Problem: at which biaxial strain in the (001) plane does the in-plane stress of Ti3Al2Co2 (C2/m) reach 2.965 GPa, to within 0.300 GPa? We answer this with PBEsol calculations in Quantum ESPRESSO 7.5. Keep in mind that calculations are available only at -1.5, -0.75, +0.75 and +1.5 %, so the answer has to be one of these settings.

The calculation at +0.75 % comes out at 1.526 GPa. So far the result is too low. Recall that more stretching needs more tensile stress. Following that, we try +1.5 % next and obtain 2.852 GPa. That is within the tolerance, which ends the search after two runs.